## Matching a required lattice thermal conductivity at 300 K among crystals of space group P3m1 that contain arsenic

The search covers 8 crystals of space group P3m1 that contain arsenic for a lattice thermal conductivity at 300 K of 20.4 W/(m K) ± 0.5 W/(m K). Each candidate is calculated separately with PBEsol in the unnamed plane-wave code. The transverse speed of sound of each candidate is known from earlier calculations and is listed below.

```
candidate     transverse speed of sound (km/s)
Al2In4As5P                                2.48
AlIn5As3P3                                2.52
Al6SbAs4P                                 3.18
AlGaSbAs                                  2.63
Al2Ga4Sb3As3                              2.61
Al6Sb2AsP3                                3.33
In2SbAs                                   1.97
In6SbAs3P2                                2.17
```

Among crystals of space group P3m1 that contain arsenic, a higher transverse speed of sound has mostly gone with a higher lattice thermal conductivity at 300 K in earlier results. The search uses this to choose candidates.

Candidate one, In2SbAs, yields 8.9 W/(m K). The value is too low. AlGaSbAs, whose transverse speed of sound is higher at 2.63 km/s, gives 15.7 W/(m K). Estimating linearly, the target corresponds to a transverse speed of sound of about 3.09 km/s. Al6SbAs4P, at 3.18 km/s, is run next and gives 26.7 W/(m K). The search rule, applied to the data collected, narrows the required transverse speed of sound to between 2.63 km/s and 3.18 km/s. None of the candidates still untested lies inside these limits. AlGaSbAs came closest, with 15.7 W/(m K). The search is therefore stopped without a crystal that meets the target of 20.4 W/(m K).